## A search over pressure for a chosen band gap of AlIn3Cu4O8 (P2/m)

To find the pressure at which AlIn3Cu4O8 (P2/m) had a band gap of 0.935 eV, within 0.006 eV, a series of SCAN calculations was run in VASP 6.6.1. The structures used here had previously been relaxed with r2SCAN. Runs were possible at 0, 2, 4 and 6 GPa and at no intermediate or further settings.

A first run was made at 0 GPa and gave 0.846 eV. At the outermost setting the value was too low. This left the settings on one side only, and of these 2 GPa was taken next. It gave 0.894 eV. A straight line through the last two runs reached the target at about 3.7 GPa. The nearest available setting was 4 GPa, which gave 0.936 eV. This met the target within the tolerance, which concluded the search.